### Finding a target electron affinity among films that contain oxygen

Which of 15 films that contain oxygen has an electron affinity of 2.09 eV, within 0.10 eV? The electron affinity is calculated for one candidate at a time with HSE06@PBE in GPAW 26.7.0. r2SCAN was used for the preceding structure relaxation. Earlier calculations provide these values of the band gap:

<table>
<tr><th>candidate</th><th>crystal structure</th><th>film</th><th>band gap (eV)</th></tr>
<tr><td>BSbO4(110)</td><td>I4_1/amd</td><td>8.9 Å</td><td>3.369</td></tr>
<tr><td>Ag2SO4(010)</td><td>Fddd</td><td>11.3 Å</td><td>3.015</td></tr>
<tr><td>Ba2MgSO6(110)</td><td>Fm-3m</td><td>8.2 Å</td><td>2.888</td></tr>
<tr><td>YNbO4(010)</td><td>C2/c</td><td>16.4 Å</td><td>5.427</td></tr>
<tr><td>KIO3(11-20)</td><td>R3m</td><td>12.3 Å</td><td>4.223</td></tr>
<tr><td>Li2SO4(001)</td><td>P2_1/c</td><td>7.9 Å</td><td>7.446</td></tr>
<tr><td>NaNO2(100)</td><td>Imm2</td><td>7.1 Å</td><td>4.406</td></tr>
<tr><td>KClO3(010)</td><td>P2_1/m</td><td>8.4 Å</td><td>6.742</td></tr>
<tr><td>Ag2CO3(001)</td><td>P2_1/m</td><td>4.9 Å</td><td>2.897</td></tr>
<tr><td>LuInO3(10-11)</td><td>R-3</td><td>9.2 Å</td><td>3.301</td></tr>
<tr><td>CdHClO(11-20)</td><td>P6_3mc</td><td>3.7 Å</td><td>5.053</td></tr>
<tr><td>LuOF(0001)</td><td>R-3m</td><td>18.6 Å</td><td>6.192</td></tr>
<tr><td>AlInO3(11-20)</td><td>R3c</td><td>5.2 Å</td><td>3.111</td></tr>
<tr><td>KBrO3(11-20)</td><td>R3m</td><td>8.9 Å</td><td>5.669</td></tr>
<tr><td>HfO2(110)</td><td>I4_1/amd</td><td>7.0 Å</td><td>5.091</td></tr>
</table>

Within films that contain oxygen, the electron affinity is mostly smaller where the band gap is larger. Earlier results show this trend. It guides which candidate comes next. First candidate: Ba2MgSO6(110), with an electron affinity of 3.33 eV. This is too high. A crystal with a larger band gap is next: KIO3(11-20), with 4.223 eV. It gives 2.59 eV. Linear estimate from the last two results: band gap of about 5.125 eV. Nearest remaining candidate: HfO2(110), at 5.091 eV. Result: 2.05 eV. The crystal meets the target. No further candidates are needed.